Search for a target band gap among crystals of space group Pbcn

Among 8 crystals of space group Pbcn, we searched for one with a band gap of 2.506 eV to within 0.100 eV. Each candidate was calculated in turn with PBE as implemented in CP2K 2026.2. Earlier calculations provide the mean nearest-neighbour distance for every candidate. These values are given in the following table.

\begin{tabular}{lr}
\hline
candidate & mean nearest-neighbour distance (Å) \\
\hline
W2C & 2.1053 \\
ZrO2 & 2.0888 \\
ZrS2 & 2.5210 \\
Nb2C & 2.1780 \\
TiO2 & 1.8745 \\
Mo2C & 2.1007 \\
ZrSe2 & 2.6447 \\
HfO2 & 2.0354 \\
\hline
\end{tabular}

Among crystals of space group Pbcn, a larger mean nearest-neighbour distance mostly goes with a smaller band gap, according to earlier results. We use this to guide the search.

Nb2C was calculated first and gave a band gap of 0.000 eV.

To raise the result, the next candidate needed a smaller mean nearest-neighbour distance. TiO2, with 1.8745 Å, gave 2.533 eV.

It is therefore the crystal that was looked for. The search required two runs.